# Which of the crystals that contain cobalt has the wanted quasiparticle mass enhancement?

The task is to find, among 12 crystals that contain cobalt, a crystal whose quasiparticle mass enhancement is 1.24, to within 0.05. Each candidate is calculated in turn with PBEsol+DMFT in w2dynamics. Before these calculations, the structures had been relaxed with another method, r2SCAN. The DMFT results are for the paramagnetic state at 600 K.

The following table shows the maximum instantaneous d-shell moment of the candidates, as found in earlier calculations.

| candidate | structure | max. instantaneous moment of a d shell (μB) |
|---|---|---|
| CoAuSn | I4/mmm | 1.475 |
| CoSn2 | I4/mcm | 1.392 |
| TiCoN2 | P3m1 | 1.703 |
| HfAlCo2 | P4/mmm | 1.414 |
| HfCo2Si2 | I4/mmm | 1.347 |
| ZrFeCo | Imma | 2.069 |
| Co6NiPt | Pmm2 | 1.686 |
| AlCo2AgTe4 | I-42m | 1.687 |
| NbCo2Pt | Heusler | 1.753 |
| NbCo6Mo | P4/mmm | 1.762 |
| CoSiGe | P4/nmm | 1.297 |
| Ga2CoIr | P4/mmm | 1.410 |

Among crystals that contain cobalt, earlier results show a general pattern: where the maximum instantaneous d-shell moment is larger, the quasiparticle mass enhancement is mostly larger as well. This helps guide the search. First we calculate NbCo2Pt and obtain 2.17. This is too high, so a crystal with a smaller maximum instantaneous d-shell moment comes next: CoSiGe, with 1.297 μB. It gives 1.14. A linear estimate from the two most recent results suggests a maximum instantaneous d-shell moment of roughly 1.341 μB. The closest candidate left is HfCo2Si2, at 1.347 μB, which yields 1.23. Since the result lies within the tolerance of the target, this is the crystal we were searching for.